We search 10 crystals that contain magnesium for one with a minimum direct gap of 0.936 eV, allowing 0.200 eV either way. Each candidate is calculated on its own, with HSEsol in VASP. Before these calculations, the crystal structures had been relaxed with a different method, PBEsol.

We already have the mean atomic mass for all candidates, as listed here:

| candidate | structure | mean atomic mass (u) |
|---|---|---|
| MgTiAl2O6 | R-3 | 22.2 |
| Mg2Si | antifluorite | 25.6 |
| MgHg2Te3 | I-4m2 | 134.7 |
| MgZn3O4 | R3m | 35.6 |
| NaMgSb | P4/nmm | 56.4 |
| KMgBi | P4/nmm | 90.8 |
| Mg2CrWO8 | Amm2 | 34.4 |
| MgZnAl4O8 | F-43m | 23.3 |
| Mg2SeS | P-4m2 | 39.9 |
| Mg2CrMoO8 | Amm2 | 27.0 |

Earlier results tell us something useful about crystals that contain magnesium: when the mean atomic mass is higher, the minimum direct gap is mostly smaller. This guides which candidate we pick. Our first candidate, Mg2CrMoO8, gives 3.848 eV. To bring the value down, we go to a crystal with a higher mean atomic mass: NaMgSb, at 56.4 u. This gives 1.715 eV. We are above the target, which points to a higher mean atomic mass. The next candidate is KMgBi, with a mean atomic mass of 90.8 u, and it gives 1.002 eV. That is the crystal we wanted. The search ends here.